Finding a target mean nearest-neighbour distance among crystals that contain sodium

The task is to find, among 9 crystals that contain sodium, one whose mean nearest-neighbour distance is 2.5092 Å within 0.0400 Å. The mean nearest-neighbour distance comes from PET-OMAD-S calculations in UPET, run for one candidate at a time. The mean atomic mass is already known for every candidate and is listed below.

```
candidate          mean atomic mass (u)
Na2LiAlF6 (Fm-3m)                 19.39
NaSb (P2_1/c)                     72.38
Na5I2Cl3 (C2/m)                   47.51
KNa7Se4 (P-43m)                   42.99
NaLiSO (P3m1)                     19.50
Na2AuSn (F-43m)                   90.41
NaZnP (P4/nmm)                    39.78
NaZrTiBiO6 (Cm)                   46.71
Na4SnS4 (P-42_1c)                 37.66
```

Among crystals that contain sodium, a higher mean atomic mass has mostly gone with a larger mean nearest-neighbour distance in earlier results, so the next candidate is chosen accordingly.

1. For NaLiSO, the first candidate, the result is 2.0087 Å.
2. Since the value falls short, a candidate with a higher mean atomic mass comes next. That is Na5I2Cl3 (47.51 u), which gives 2.8707 Å.
3. Drawing a straight line through the last two results gives a mean atomic mass of roughly 35.76 u. The closest remaining match is Na4SnS4 at 37.66 u, with a result of 2.5768 Å.

After three runs, the search ends without a match. Going by the results so far and the rule that guided the search, the crystal we want should have a mean atomic mass between 19.50 u and 37.66 u, but none of the untried candidates falls in that window. The closest result was that of Na4SnS4, at 2.5768 Å.